Calculations with PBEsol in VASP are used to find at which share of Al replaced by In the lattice parameter c of AlCo (NiAs type) comes to 7.7101 Å, within 0.0050 Å. Runs could be performed at 0, 5.56, 12.5 and 25 % and at no other settings.

A first calculation at 0 % gives 7.6506 Å. With the first run placed at the extreme end of the range and its result too low, the search could only move in one direction. 12.5 % was therefore tried next, giving 7.7099 Å. That result is within the tolerance, and no further runs were needed.